At which share of Tl replaced by Zn does the lattice parameter a of Li2MgTl (Heusler) come to 6.7692 Å, within 0.0030 Å? We find out with SevenNet-l3i5 in SevenNet 0.13.0. We restrict the search to the settings we can compute, which are 0, 6.25, 12.5 and 25 %.

At 12.5 % the calculation gives 6.7407 Å. This is below the target. We do not yet know the direction, so a second run at 0 % follows. It yields 6.7706 Å. This meets the target of 6.7692 Å. The search ends. An interpolation gives about 0.59 % for exactly 6.7692 Å.